Adjustment of the biaxial strain in the (001) plane for a chosen minimum direct gap of PdH12C12N2Cl4 (P-1)

To find the biaxial strain in the (001) plane that gives PdH12C12N2Cl4 (P-1) a minimum direct gap of 1.40 eV within 0.01 eV, I ran a series of TASK calculations with VASP. The structures used here had previously been relaxed with HSE06+D3. I could run the calculations only at the following settings: -1, -0.5, 0, +0.5 and +1 %.

At −0.5 %, the first calculation yielded 1.49 eV. Too high a value and no indication of direction led to a second run, at −1 %, which yielded 1.52 eV.

According to a linear estimate, the target lies at about +1.00 %. The run at +1 %, as close to this as the settings allow, gave 1.40 eV. The result meets the target of 1.40 eV within the tolerance, which ended the search after three runs.